Search over strain along [0001] under uniaxial stress for NbCo6Mo (P-6m2). Goal: mean nearest-neighbour distance = 2.491 Å within 0.001 Å. Runs: PBE, VASP. Runs are available only at -2.25, -1.5, -0.75 and 0 %.

First run at -2.25 % gives 2.476 Å. Because stretching a crystal usually moves its atoms apart, a value that is too low calls for a step toward -1.5 %. Run at -1.5 %: 2.482 Å. The last step helped but did not reach the target, so -0.75 % is next. It gives 2.489 Å. Still short of the target. Further on at 0 % gives 2.491 Å. That meets the tolerance. No further runs needed.